For WSi2 (P6_222), the strain along [1-100] under uniaxial stress was varied to bring the transverse strain to −0.302 %, within 0.030 %. Each run was an r2SCAN calculation in GPAW. The only settings at which runs could be carried out were -1.6, -0.8, +0.8 and +1.6 %.

The first setting tried was +0.8 %, and the result was −0.154 %. At this point the value was too high. From physics, a crystal that is stretched in one direction usually shrinks across it. Following this, +1.6 % was run next and gave −0.308 %. As this was close enough to −0.302 %, the search was finished. Interpolating between the runs, exactly −0.302 % would have been reached at about +1.569 %.